**Searching crystals that contain sulfur for a target minimum direct gap**

Among 13 crystals that contain sulfur, the question is which has a minimum direct gap of 0.95 eV, within 0.10 eV. To answer it, candidates are calculated in turn with HSE06 in VASP 6.6.1. All structures were first relaxed with PBEsol. Only then were the listed properties calculated, with a different method. Each candidate's mean atomic mass is known from the start and appears in the following table.

| candidate | structure | mean atomic mass (u) |
|---|---|---|
| SnPb4S5 | R-3m | 110.8 |
| PdPtSe2S2 | P2_1/c | 87.3 |
| ZnS | P6_3/mmc | 48.7 |
| Cd4GeS6 | Cc | 65.0 |
| Zn4TeS3 | P3m1 | 60.7 |
| CdS | wurtzite | 72.2 |
| FeS2 | Pnnm | 40.0 |
| Nb2S5 | C2/m | 49.4 |
| Cd6Te2SeS3 | P3m1 | 92.1 |
| Mg3ZnS4 | R-3m | 33.3 |
| Cu2SnS3 | Cc | 57.0 |
| K2S | antifluorite | 36.8 |
| SnSO | P2_13 | 55.6 |

For crystals that contain sulfur, previous results suggest a simple guide: where the mean atomic mass is higher, the minimum direct gap is mostly smaller. The candidates are picked with this in mind.

We begin with CdS. Its minimum direct gap comes out as 2.30 eV.

Since the result lies above the target, we turn to a crystal with a higher mean atomic mass. This is SnPb4S5, at 110.8 u, and it gives 0.49 eV.

A straight line through the last two results puts the target at a mean atomic mass of about 101.0 u. Of the candidates left, Cd6Te2SeS3 comes nearest (92.1 u), and it gives 0.86 eV.

With this result the search is complete, and this is the crystal that was looked for.